For Cs2AgBiBr6 (Fm-3m), the aim was to find the share of Br replaced by I at which the band gap came to 1.094 eV, to within 0.030 eV. This was done by calculations with r2SCAN, using VASP. Calculations could be performed at 0, 33.3, 66.7, 83.3 and 100 %, and at these settings alone.

The value obtained in the first run, at 83.3 %, was 1.162 eV.

The value was too high. Since one run alone did not indicate the direction, a second one followed at 100 %, giving 1.094 eV.

The result was therefore close enough to the target of 1.094 eV, and no further runs were made.